This memo sets out a search among 14 crystals that contain oxygen for a band gap of 1.033 eV within 0.100 eV, calculating one candidate at a time with PBE+D3 in CP2K 2026.2. Relaxed structures from PBE served as the starting point for these calculations.

Each candidate's mean atomic mass is known in advance, as shown here.

| candidate | structure | mean atomic mass (u) |
|---|---|---|
| SnO2 | P6_222 | 50.24 |
| Li2MgSi2O6 | R-3 | 17.30 |
| LiInO2 | R-3m | 38.44 |
| RbLaO2 | R-3m | 64.09 |
| Ba2TlCuO5 | P4/mmm | 69.18 |
| SiGe3O8 | C2 | 31.16 |
| Si2Sb2O | I4/mmm | 63.14 |
| GaInO3 | Cm | 46.51 |
| Mg3Cd4O7 | R3m | 45.32 |
| Li16Sb2N8O | R-3 | 17.87 |
| SrSnO3 | I4/mcm | 50.87 |
| AlInO3 | R3c | 37.96 |
| Sr2CuO3 | Immm | 47.80 |
| In2Ge2O7 | Fd-3m | 44.26 |

For crystals that contain oxygen, previous results indicate that the band gap is mostly smaller where the mean atomic mass is higher. The choice of the next candidate follows this trend.

First candidate: Sr2CuO3, giving a band gap of 0.000 eV. This is below the target, so a crystal with a lower mean atomic mass was chosen next: AlInO3, whose mean atomic mass is 37.96 u. It gives 2.301 eV. The straight line through the two latest results meets the target at a mean atomic mass of about 43.38 u. Among the remaining crystals In2Ge2O7, with 44.26 u, is closest, and its result is 0.990 eV. The result lies within tolerance of the target of 1.033 eV, so the search closes with this crystal.